PBE+D3 calculations in SIESTA locate the pressure that gives LiF (rock salt) a density of 2.71 g/cm³, within 0.01 g/cm³. We can run calculations only at 0, 1.5, 3, 4.5 and 6 GPa.

Starting at 4.5 GPa, the result is 2.80 g/cm³. The current result is too high, and pressure raises the density. The search therefore tries 1.5 GPa next and obtains 2.71 g/cm³. This is close enough to 2.71 g/cm³ to meet the tolerance, so no further runs follow.